The target is an in-plane stress of 3.39 GPa ± 0.70 GPa for SrCaFe2O6 (P4/mmm). The biaxial strain in the (100) plane is varied and each setting is evaluated with SevenNet-l3i5 in SevenNet 0.13.0. Calculations are available only at the following settings: -3, -1.5, +1.5 and +3 %.

Starting at -3 %, the calculation returns -7.12 GPa.

The current value is too low. Since more stretching needs more tensile stress, the next run uses +1.5 % and gives 3.10 GPa.

As this is within tolerance of the target value, no further runs are needed.